# Screening of crystals that contain selenium by density

To identify which of 14 crystals that contain selenium had a density of 5.3 g/cm³ within 0.1 g/cm³, the candidates were calculated individually with PBEsol+D3(BJ) in SIESTA.

The candidates are listed below together with their mean atomic mass, which was known in advance.

```
candidate	structure	mean atomic mass (u)
Zn2SeS	Ima2	60.4
Zn3SeS2	Imm2	56.5
MgCdSe2	P3m1	73.7
Hg5SeS4	I-4m2	121.0
Bi4AsTe3SeBr	Cm	145.3
Cd3HgSe2S2	Pmm2	95.0
Ca2TeSe	P4/mmm	71.7
Bi4AsTeSe3Br	Cm	135.5
Ga2SeS	Cm	62.6
Al4Se3S	P3m1	47.1
Hg2SeS	P3m1	128.1
Zn2SeS	P-4m2	60.4
In2SeS	Cm	85.2
BiSbTe2Se	C2/m	133.0
```

In earlier results for crystals that contain selenium, crystals whose mean atomic mass was higher mostly also had a higher density. Candidates were chosen with this in mind.

Ga2SeS was calculated first, and its density was found to be 4.7 g/cm³. The value lay below the target, so the search moved to a higher mean atomic mass. For MgCdSe2, with 73.7 u, the calculation gave 4.6 g/cm³. The result for MgCdSe2 moved away from the target, contrary to the rule of thumb, which showed that the mean atomic mass was not the only factor. As the value fell short of the target, the next candidate was In2SeS, whose mean atomic mass was higher at 85.2 u. The result was 5.3 g/cm³. This crystal satisfied the requirement of 5.3 g/cm³, and the search closed after three runs.